Finding the share of In replaced by Ga that gives AlIn4As3P2 (Cm) a chosen lattice parameter a

We want the share of In replaced by Ga at which AlIn4As3P2 (Cm) has a lattice parameter a of 21.481 Å, give or take 0.060 Å, and find it with LDA in CP2K 2026.2. Any answer must be taken from the settings that can actually be run, which are 0, 25, 50, 75 and 100 %.

Starting at 0 %, the result is 21.617 Å. The first run used the setting at one end of the range, and its value came out too high. That leaves only the settings on one side, so 50 % is tried next. It gives 20.979 Å.

The runs at 0 % and 50 % lie on either side of the target, so the next one is at 25 %, between them, giving 21.327 Å. The search ends without a match. 0 % and 25 % are adjacent settings whose results bracket 21.481 Å, yet both fall outside the tolerance. 0 % comes closest, giving 21.617 Å. Interpolating linearly between them puts the target at roughly 12 %.

All of the runs above are collected in the following table, in the order in which they were made.

| share replaced (%) | a (Å) |
|---|---|
| 0 | 21.617 |
| 50 | 20.979 |
| 25 | 21.327 |